This search aims to identify, among 10 crystals that contain nitrogen, one whose effective electron mass equals 0.23 mₑ within 0.03 mₑ. The effective electron mass of each candidate is computed individually with PBE+D3(BJ) in VASP.

The following table gives, for each candidate, the minimum direct gap taken from earlier calculations.

| candidate | structure | minimum direct gap (eV) |
|---|---|---|
| InH4NF4 | I4/mcm | 4.06 |
| HgH4C4N2Cl2 | C2/m | 2.42 |
| Al6PN5 | P-6m2 | 1.43 |
| B4AsN3 | P-6m2 | 0.40 |
| Al3B3As2N4 | Amm2 | 1.06 |
| Al2InB3N6 | Amm2 | 1.63 |
| AlB7N8 | Fmm2 | 3.65 |
| B2PN | C2/m | 1.04 |
| LiPNF | R3m | 2.17 |
| Al2PN | P-6m2 | 0.61 |

The choice of the next candidate is guided by earlier results for crystals that contain nitrogen, in which a larger minimum direct gap is mostly accompanied by a larger effective electron mass. The first candidate is Al2PN, with a calculated effective electron mass of 0.13 mₑ. This is below the target, so a crystal with a larger minimum direct gap is taken next. The choice is B2PN, whose minimum direct gap is 1.04 eV, and it gives 0.23 mₑ. The crystal thus meets the target of 0.23 mₑ, and the search concludes.